# Finding the biaxial strain in the (001) plane at which NbVRu2N4 (Cm) reaches the wanted density

This report tracks a search for the biaxial strain in the (001) plane that brings the density of NbVRu2N4 (Cm) to 8.51 g/cm³ within 0.01 g/cm³, using PET-OMAD-S in UPET 0.3.1. Calculations can be run at -1.2, 0, +1.2 and +2.4 % and at no other settings.

We start at −1.2 % and obtain 8.67 g/cm³.

The value so far is too high. Since stretching a crystal usually lowers its density, the next run used +1.2 %, which gave 8.50 g/cm³.

This is close enough to the target, and the search ends after two runs.

An interpolation between the runs gives about +1.06 % for exactly 8.51 g/cm³.